Calculations with PW91 in SIESTA are used to search 10 films that contain zinc for one with an ionisation energy of 3.9 eV, within 0.1 eV. Only one candidate is calculated at a time. The table below lists the band gap of the candidates, taken from earlier calculations.

| candidate | crystal structure | film | band gap (eV) |
|---|---|---|---|
| MgZnO2(11-20) | R-3m | 4.5 Å | 0.199 |
| MgZnSe2(11-20) | – | 8 Å, Se at the surface | 2.324 |
| ZnCdTe2(11-20) | R3m | 6.8 Å | 1.668 |
| ZnO(10-10) | wurtzite | 5.7 Å | 1.541 |
| ZnS2(001) | Pa-3 | 6.0 Å | 1.541 |
| Mg2Zn2TeSe3(11-20) | – | 8 Å, Te at the surface | 2.200 |
| Zn3TeS2(10-10) | – | 10 Å, Te at the surface | 0.887 |
| ZnS(10-10) | – | 10 Å, S at the surface | 2.488 |
| Mg2ZnO3(001) | Immm | 18.1 Å | 1.528 |
| MgZnTe2(100) | Pmn2_1 | 8.9 Å | 2.437 |

Among films that contain zinc, a larger band gap has mostly been found to go with a higher ionisation energy. The choice of candidates is guided accordingly.

A first calculation is made for ZnS2(001), giving 5.3 eV. As the result is too high, MgZnO2(11-20) is taken next, its band gap of 0.199 eV being smaller. The calculation gives 4.0 eV. This crystal is therefore the one sought, and the search is ended.